Which of 13 crystals that contain tin has a static permittivity of 4.6, within 1.0? Candidates are calculated one at a time, using PBE in Quantum ESPRESSO. Earlier calculations give the minimum direct gap of each candidate:

| candidate | structure | minimum direct gap (eV) |
|---|---|---|
| Sr2TiSnO6 | Fm-3m | 3.10 |
| Mg2SiSnN4 | I-4 | 2.35 |
| SnO2 | P3_121 | 1.90 |
| Ba3ZrSn2O9 | P4/mmm | 1.53 |
| HfSn3O8 | Cmmm | 1.61 |
| CaSnF6 | R-3 | 5.39 |
| ZrSnO4 | I4_1/amd | 2.61 |
| SiSnC2 | P3m1 | 1.88 |
| BaSnF6 | R-3 | 5.57 |
| SnSiO4 | I4_1/amd | 1.96 |
| SiSnC2 | P-4m2 | 2.02 |
| SnCO4 | I-4 | 3.24 |
| ZrPtSn | half-Heusler | 1.60 |

Earlier results for crystals that contain tin show a trend. Those with a larger minimum direct gap mostly have a lower static permittivity. This guides the choice. The first candidate is HfSn3O8. Its static permittivity comes out at 15.6. That is too high. The next candidate has a larger minimum direct gap: ZrSnO4, at 2.61 eV. It gives 31.6. The result for ZrSnO4 moved away from the target. This goes against the rule of thumb. The minimum direct gap alone does not decide the outcome. We are above the target, so we go to CaSnF6, whose minimum direct gap of 5.39 eV is larger. This gives 4.9. CaSnF6 gives 4.9. This meets the target, after three runs.